## A crystal with the wanted maximum zone-centre phonon frequency without LO shift among crystals of three elements

We looked for a crystal with a maximum zone-centre phonon frequency without LO shift of 1105.4 cm⁻¹, give or take 40.0 cm⁻¹, among 13 crystals of three elements. Candidates were calculated one by one with MACE-MPA-0+D3(BJ) in MACE 0.3.16. The mean atomic mass is already known for every candidate and is listed below.

| candidate | structure | mean atomic mass (u) |
|---|---|---|
| LiNO2 | Imm2 | 13.2 |
| In5SbAs4 | R3m | 99.6 |
| Ce3ZrO8 | P4/mmm | 53.3 |
| As2Te2Se | R-3m | 96.8 |
| SnSiO4 | Cmmm | 35.1 |
| ZrSn3S8 | P2/m | 58.7 |
| In8As5P3 | P2 | 86.6 |
| ZnHgS2 | P6_3mc | 82.5 |
| Ga5AsP4 | Cm | 54.7 |
| Cd2SeS | P3m1 | 84.0 |
| Bi4S3O3 | C2 | 98.0 |
| ZnHgS2 | P3m1 | 82.5 |
| YTaO4 | P-4m2 | 55.6 |

In earlier results for crystals of three elements, the ones with a higher mean atomic mass have mostly had a lower maximum zone-centre phonon frequency without LO shift. We use this to pick the next candidate. First up is ZnHgS2 (P6_3mc). Its maximum zone-centre phonon frequency without LO shift comes out at 323.5 cm⁻¹. That is too low, so next comes a crystal with a lower mean atomic mass: LiNO2, at 13.2 u. It gives 1311.4 cm⁻¹. The last two results, joined by a straight line, point to a mean atomic mass near 27.7 u. Of the remaining crystals, SnSiO4 fits best (35.1 u). Its result is 836.3 cm⁻¹. No match this time. For the target (1105.4 cm⁻¹), the results and the selection rule point to a mean atomic mass somewhere between 13.2 u and 35.1 u, and none of the candidates left to try lies there. Closest so far: LiNO2, with 1311.4 cm⁻¹.